### Search over biaxial strain in the (010) plane for the density of Sc4InN5 (Immm)

For Sc4InN5 (Immm), the biaxial strain in the (010) plane is sought at which the density equals 5.149 g/cm³ to within 0.010 g/cm³. The runs are done with PET-OMat-S in UPET 0.3.1. Runs are available only at -0.8, 0, +0.8 and +1.6 %.

A first calculation at 0 % yields 5.120 g/cm³. So far the value was too low. The next setting, -0.8 %, lies on the side indicated by the fact that stretching a crystal usually lowers its density. Its result was 5.175 g/cm³. The target of 5.149 g/cm³ falls between the results of the neighbouring settings -0.8 % and 0 %. No setting lies between them, and neither result is within the tolerance. -0.8 % gives the closest value, 5.175 g/cm³. Linear interpolation estimates the crossing at about -0.42 %.